The aim was to find the biaxial strain in the (001) plane at which the band gap of AuBr (P4_2/ncm) came to 2.346 eV, within 0.020 eV. The runs used HSE06 in PySCF. Before these calculations, the crystal structures had been relaxed with PBE+D3(BJ). Only a fixed set of settings was available for the simulations: -2.4, -1.2, 0, +1.2 and +2.4 %.

Starting at 0 %, the calculation returned 2.210 eV. That was too low, and a single run could not show which way to go, so a second run followed at +1.2 %. It gave 2.283 eV.

The last two runs, joined by a straight line, pointed to roughly +2.2 %. At +2.4 %, the closest setting on offer, the result was 2.348 eV. That was close enough to 2.346 eV, and the search ended after three runs.